# Worked example: a target surface energy among films that contain copper

Among 11 films that contain copper, we seek a surface energy of 1.43 J/m², within 0.05 J/m². Each trial is one EAM calculation in LAMMPS 22 Jul 2025. Start from mean nearest-neighbour distance, known for each candidate from earlier calculations.

```
candidate,crystal structure,film,mean nearest-neighbour distance (Å)
Cu5Au(001),P2/m,12.8 Å,2.554
CoCuPt(11-20),P3m1,6.6 Å,2.513
AlCu(11-20),WC type,9.8 Å,2.620
Ni2Cu7(10-10),P-31m,3.7 Å,2.492
AlCuAg(11-20),P3m1,7.0 Å,2.622
CuAu2(001),C2/c,11.4 Å,2.653
CoCu(11-20),R-3m,8.6 Å,2.486
CuAu(110),P4/mmm,6.1 Å,2.626
Ni3CuPt2(001),P2/m,12.5 Å,2.512
TiCu(100),P4/nmm,6.2 Å,2.595
Al2Cu(010),Cmmm,11.6 Å,2.609
```

Use the trend found earlier for films that contain copper: a larger mean nearest-neighbour distance mostly means a lower surface energy.

First, CuAu2(001). Its surface energy comes out as 1.28 J/m².

Since the value is too low, CuAu(110) follows, its mean nearest-neighbour distance being smaller at 2.626 Å. It yields 1.41 J/m².

This is the crystal sought, found after two runs.